### Finding the strain along [001] under uniaxial stress that gives TiAl2 (Cmmm) a chosen maximum zone-centre phonon frequency without LO shift

At which strain along [001] under uniaxial stress does TiAl2 (Cmmm) reach a maximum zone-centre phonon frequency without LO shift of 370 cm⁻¹, within 1 cm⁻¹? We determine this by MEAM calculations with LAMMPS. The runs can only be carried out at the following settings: 0, +0.75, +1.5 and +2.25 %.

We begin with 0 %, which yields 376 cm⁻¹. The first run used a setting at one end of the available range, and its result came out too high. Only settings on one side are left to try, so the next run uses +0.75 %. It gives 373 cm⁻¹. A straight line through the last two runs reaches the target at about +1.50 %. The nearest available setting is +1.5 %, which gives 370 cm⁻¹. The result is within the tolerance, which completes the search. In total we made three runs.